A search was undertaken among 11 crystals that contain barium for an elastic constant C44 of 66.08 GPa, within 4.00 GPa. Candidates are treated individually, with r2SCAN in the unnamed code. For each candidate, the formation energy has been determined in earlier calculations. These values are as follows.

| candidate | formation energy (eV/atom) |
|---|---|
| BaPbO3 (cubic perovskite) | -1.90 |
| BaS (rock salt) | -2.45 |
| Ba3P (P6_3/mcm) | -0.72 |
| BaAlSi (P-6m2) | -0.47 |
| BaSrAsCl (P4/mmm) | -1.94 |
| BaCaTi2O6 (Fm-3m) | -3.37 |
| Ba2ZrNbO6 (P4/mmm) | -3.34 |
| Ba3O (P6_3/mcm) | -1.29 |
| Ba2AlOsS6 (Fm-3m) | -1.17 |
| Ba2LiReO6 (Fm-3m) | -2.59 |
| Ba3ZrSn2O9 (P-3m1) | -2.86 |

Earlier results for crystals that contain barium show that those with a higher formation energy mostly have a lower elastic constant C44, and this guides the choice of candidates.

The search started from Ba3P, for which the calculated elastic constant C44 is 1.84 GPa.

As the value is too low, the search moved to a lower formation energy, taking BaS (-2.45 eV/atom). The outcome was 19.10 GPa.

The last result is too low, so a crystal with a lower formation energy was taken next: BaCaTi2O6, with a formation energy of -3.37 eV/atom. It gave 121.91 GPa.

From a linear estimate through the last two points, a formation energy of about -2.87 eV/atom is expected to meet the target. Ba3ZrSn2O9, with -2.86 eV/atom, lies closest, and it gave 101.52 GPa.

As the value is too high, the search moved to a higher formation energy, taking Ba2LiReO6 (-2.59 eV/atom). The outcome was 69.22 GPa.

As this agrees with the target of 66.08 GPa, the crystal in question is the one sought, found after five runs.